Task: find the pressure at which the minimum direct gap of RuO4 (C2/c) reaches 2.397 eV, within 0.020 eV. Each trial is a rev-vdW-DF2 calculation in VASP. The settings that can be run are 0, 2, 4, 6 and 8 GPa, and nothing in between.

A first calculation at 8 GPa yields 2.092 eV. Since the starting setting was an extreme one and its result came out too low, the search can only move in one direction. Trying 6 GPa gives 2.150 eV.

The last step went the right way but not far enough, so the next run is at 4 GPa. It gives 2.219 eV. The last two runs, joined by a straight line, point to about −1.2 GPa. At 0 GPa, the nearest setting available, the result is 2.394 eV. This result lies within the tolerance, and the search ends here.